Finding the strain along [100] under uniaxial stress that gives Si2N2O (Cmc2_1) a chosen minimum direct gap

For Si2N2O (Cmc2_1), we search for the strain along [100] under uniaxial stress that brings the minimum direct gap to 7.753 eV, accepting any result within 0.020 eV. All runs use GLLB-SC in GPAW. The crystal structures used here had been relaxed beforehand with PBE. Runs are available at -2, -1, 0, +1 and +2 % and at no other settings.

We begin at -1 % and obtain 7.976 eV. The result is higher than wanted. Which way to move is not yet known from one run, so the next calculation is at -2 %. It gives 8.062 eV. Drawing a straight line through the last two points puts the target near +1.6 %. We run the closest available setting, +2 %, and obtain 7.632 eV. A straight line through the last two runs reaches the target at about +0.9 %. The nearest available setting is +1 %, which gives 7.767 eV. With this result inside the tolerance, we stop after four runs.